We sought the pressure at which the volume per atom of AgSn2 (P6/mmm) reached 22.8 Å³ to within 0.1 Å³, using r2SCAN calculations in VASP. Only the settings 0, 2, 4 and 6 GPa were accessible to the calculations.

Starting at 0 GPa, we obtained 24.2 Å³. 4 GPa came next and gave 22.8 Å³. It was chosen because the value had been too high and pressure lowers the volume per atom. That result lay close enough to the target of 22.8 Å³, so no further runs were made.